At which share of Ge replaced by Ti does the lattice parameter a of Ge2N2O (Cmc2_1) come to 9.773 Å? We accept results within 0.030 Å. The calculations use HSE06 in the unnamed code. The runs are limited to 0, 25, 50, 75 and 100 %.

We begin with a run at 0 %. It gives 9.355 Å. The search started at one end of the range, and the result was too low. That leaves only the settings on one side. I chose 25 % for the next run. The result was 9.569 Å.

The last two runs give a linear estimate of about 49 %. The nearest available setting is 50 %. It gives 9.763 Å. This result is within the tolerance. The search took three runs in total.